Which pressure gives Ba2ZrTaO6 (P4/mmm) a volume per atom of 14.036 Å³, within 0.040 Å³? Each run is an r2SCAN calculation in VASP. Only the settings 0, 2.5, 5 and 7.5 GPa are open for runs.

The first run, at 2.5 GPa, gives 14.113 Å³.

The last result is too high, and pressure lowers the volume per atom. The next run therefore uses 5 GPa and gives 13.931 Å³.

The search ends without a match. 2.5 GPa and 5 GPa are neighbours among the available settings, and their results bracket 14.036 Å³ without either falling within the tolerance. Closest is 2.5 GPa, with 14.113 Å³. Linear interpolation puts the target at about 3.6 GPa.